To find which of 11 crystals that contain sulfur reaches a bulk modulus of 59.68 GPa, to within 1.00 GPa, the candidates go through PET-OMat-S+D3(BJ) calculations in UPET one at a time.

Earlier calculations give the volume per atom of each candidate, as listed below.

\begin{tabular}{lrr}
\hline
candidate & structure & volume per atom (Å³) \\
\hline
K4SeS & P4/mmm & 34.8 \\
GaInSeS & P-6m2 & 25.3 \\
Al8Se5S3 & P3m1 & 23.3 \\
Ge3SeS5 & P3m1 & 20.2 \\
Al5GaIn6Se6S6 & P31m & 25.1 \\
WSeS & P-3m1 & 18.8 \\
ZrHf2Se2S4 & Cm & 22.6 \\
GeSeS & Pc & 24.6 \\
Ga4TeSeS2 & P3m1 & 24.1 \\
In2Cu2TeSeS2 & P1 & 23.8 \\
Cd2HgTe2S & Imm2 & 31.5 \\
\hline
\end{tabular}

The search is guided by earlier results for crystals that contain sulfur, in which a larger volume per atom usually came with a lower bulk modulus.

1. The first candidate is Al5GaIn6Se6S6, with a bulk modulus of 31.62 GPa.
2. Since the result is too low, the search turns to WSeS, whose volume per atom is smaller at 18.8 Å³. Its result is 58.77 GPa.

This is the crystal the search was looking for, found after two runs.